The question here is at which biaxial strain in its plane the minimum direct gap of AgBiP2Se6 (single layer) reaches 1.50 eV, within 0.01 eV. Calculations with PBE in VASP answer it. Keep in mind that we can only run the calculations at -3, -1.5, 0, +1.5 and +3 %, so the answer has to be one of those settings.

The first run, at 0 %, gives 1.55 eV.

That is too high, and one run alone does not tell which way to go, so the second run is at −1.5 %. It gives 1.58 eV.

From the last two runs, a linear estimate gives about +2.5 %. Taking the nearest available setting, +3 %, the result is 1.47 eV.

If the value changed linearly, the target would be reached near +1.8 %. So the next run is at +1.5 %, the nearest setting available, giving 1.50 eV.

This result is within the tolerance, which ends the search.

If it helps, this table lists each run from the first to the last.

| strain (%) | minimum direct gap (eV) |
|---|---|
| 0 | 1.55 |
| −1.5 | 1.58 |
| 3 | 1.47 |
| 1.5 | 1.50 |